Target for MgB2 (P6/mmm): an elastic constant C11 of 642.17 GPa, within 10.00 GPa. I change the share of Mg replaced by Ti and calculate each setting with PBEsol in Quantum ESPRESSO 7.5. Runs are possible at 0, 25, 75 and 100 % and at no other setting.

First setting tried: 75 %. Result: 612.39 GPa.

Too low. With a single point I cannot tell the direction, so I tried 100 % as well and got 679.82 GPa.

End of search, no setting found. The results for the neighbouring settings 75 % and 100 % bracket 642.17 GPa, yet both miss the tolerance. Best is 75 %, giving 612.39 GPa. By linear interpolation the target would sit near 86 %.